The question is at which biaxial strain in the (11-20) plane the band gap of AlIn2P3 (P3m1) reaches 0.90 eV, within 0.02 eV. Calculations with PBE in VASP answer it. Calculations are available only at -1, 0, +1 and +2 %.

The first run, at 0 %, gives 1.05 eV.

The value is too high, but one run cannot show the direction. A second run at +1 % gives 0.90 eV.

With this value inside the tolerance, no further runs are needed.